Calculations with Buckingham in LAMMPS are used to find the biaxial strain in the (001) plane at which the maximum zone-centre phonon frequency without LO shift of TiO2 (P4_2/mnm) comes to 902.2 cm⁻¹, allowing a deviation of 5.0 cm⁻¹. Calculations can be performed only at the following settings: -1.5, -0.75, 0, +0.75 and +1.5 %.

At +0.75 %, the starting point, the result is 848.2 cm⁻¹.

As the result is too low and its dependence on the setting is not yet known, a second run is carried out at −0.75 %. The value obtained is 892.2 cm⁻¹.

Proceeding further in the same direction, the next run is made at −1.5 %. It gives 915.4 cm⁻¹.

The target of 902.2 cm⁻¹ lies between the results for the neighbouring settings −1.5 % and −0.75 %, but neither result is within the tolerance. The closer of the two is −0.75 %, with 892.2 cm⁻¹. A straight line between the two results reaches the target at about −1.07 %.